Here is a search problem. Which of these 10 single layers has an effective electron mass of 0.541 mₑ to within 0.020 mₑ? We answer it with GPAW 26.7.0 at the PBE level, one candidate after another. All crystal structures were first relaxed with PBEsol, and the calculations were then done on those structures. For each candidate, the minimum direct gap is known from earlier calculations and is shown in the table.

```
candidate    minimum direct gap (eV)
As2Te3                          0.97
Ga3As3H2                        0.83
Bi2Sb2Te5Se                     1.06
PtSnS4                          1.78
As2Te2S                         0.79
Sb2Te2S                         0.91
Sc2Bi2Te5Se                     1.12
Ga3H2N3                         1.44
Bi2Te2S                         1.35
AgBiCl4                         1.52
```

Earlier results for single layers show that those with a larger minimum direct gap mostly have a larger effective electron mass. We use this to guide the choice.

As a first try we take Sb2Te2S. The calculated effective electron mass is 0.124 mₑ. Since the result is too low, Bi2Te2S comes next. Its minimum direct gap of 1.35 eV is larger. The calculation gives 0.118 mₑ. So Bi2Te2S did not behave as the rule of thumb predicts. The minimum direct gap does not tell the whole story, but we continue the search. Since the result is too low, AgBiCl4 comes next. Its minimum direct gap of 1.52 eV is larger. The calculation gives 0.553 mₑ. This crystal meets the target, and we have found it after three runs.